**Finding a specified Debye temperature among crystals that contain lead**

This protocol describes a search through 10 crystals that contain lead for a Debye temperature of 477 K, within 10 K. The candidates are calculated one by one with Quantum ESPRESSO 7.5 at the PBE level.

Previous calculations provide the mean nearest-neighbour distance of all candidates, and we summarise them in the table that follows.

| candidate | structure | mean nearest-neighbour distance (Å) |
|---|---|---|
| PbS | rock salt | 3.0014 |
| Ti2SnPbO6 | P4mm | 1.9743 |
| SrTi2PbO6 | Fm-3m | 2.1403 |
| WPb2 | P6_422 | 2.9944 |
| RbPb2PBr2 | P-6m2 | 3.1892 |
| Cs2PbF6 | Fm-3m | 2.3848 |
| SnPbO3 | cubic perovskite | 2.2355 |
| PbTiO3 | cubic perovskite | 2.1460 |
| Pb3SeS2 | I4/mmm | 2.9931 |
| CaTi2PbO6 | Pmm2 | 1.9700 |

For crystals that contain lead, earlier results indicate that the Debye temperature is mostly lower when the mean nearest-neighbour distance is larger. The next candidate is chosen with this in mind.

We start with SrTi2PbO6 and obtain a Debye temperature of 560 K.

Too high. The next candidate should have a larger mean nearest-neighbour distance, so we take SnPbO3, whose mean nearest-neighbour distance is 2.2355 Å. Result: 413 K.

The last two results, on a straight line, point to a mean nearest-neighbour distance of roughly 2.1941 Å. Among those left, PbTiO3 is closest (2.1460 Å). Result: 480 K.

That meets the target of 477 K, so the search stops with this crystal.